The biaxial strain in the (0001) plane at which VBiC2 (P6_3mc) has a strain normal to the plane of 1.267 % (tolerance 0.200 %) is determined from a series of LDA calculations with CP2K 2026.2. Calculations are available only at -2.4, -1.2, +1.2 and +2.4 %.

The first run, at +2.4 %, gives -2.048 %. It is known that a crystal that is stretched in a plane usually gets thinner across it. As the value so far is too low, the search continued with +1.2 %. The result was -0.901 %. By a linear estimate from the two latest runs, the target lies at about -1.1 %. The run is made at -1.2 %, the nearest possible setting, and gives 0.726 %. A straight line through the last two results puts the target near -2.0 %. At -2.4 %, the nearest setting available, the value is 1.313 %. This satisfies the tolerance for the target value 1.267 %, and the search ends after four runs.

Runs are tabulated below in the sequence in which they were performed.

| strain (%) | normal strain (%) |
|---|---|
| 2.4 | -2.048 |
| 1.2 | -0.901 |
| -1.2 | 0.726 |
| -2.4 | 1.313 |